The mean nearest-neighbour distance of WMoO6 (P4/mmm) should come to 1.9038 Å, within 0.0007 Å. I searched for the biaxial strain in the (001) plane that does this, using PBEsol in the unnamed code. The calculations can only be done at 0, +0.5, +1 and +1.5 %, so those are the values to pick from.

I started at +0.5 %. That gave 1.8999 Å.

The value so far is too low. We know that stretching a crystal usually moves its atoms apart. So I tried +1 % next. It gives 1.9042 Å. This lies within the tolerance of the target. The search took two runs.